Calculations with r2SCAN in VASP are made, candidate by candidate, to find which of 10 crystals that contain molybdenum reaches a formation energy of −0.4076 eV/atom within 0.0800 eV/atom. For each candidate, the mean nearest-neighbour distance has been obtained in earlier calculations. The values are as follows.

```
candidate       structure  mean nearest-neighbour distance (Å)
NiPd2MoGe2          P-4m2                                 2.49
HfTi2MoSi4           Pmm2                                 2.57
Hf2WMoO10              Pm                                 1.88
Ti2Ru3MoSi3          Amm2                                 2.48
VMoSi4               C2/m                                 2.56
VMoN2                Pmm2                                 2.11
Li3AlMo2As2O14        P-1                                 1.78
Al4Ir2Ru2Mo          P3m1                                 2.49
ScHfW2Mo2            Imm2                                 2.82
Ga3WMo2O12           C2/m                                 1.91
```

A trend is known from earlier results for crystals that contain molybdenum: a larger mean nearest-neighbour distance mostly goes with a higher formation energy. It is applied here to guide the choice. A value of −2.1520 eV/atom is calculated for the first candidate, Ga3WMo2O12. As the last value lies below the target, VMoSi4, with a larger mean nearest-neighbour distance of 2.56 Å, follows. It yields −0.4216 eV/atom. This is the crystal that was looked for. The search is concluded after two runs.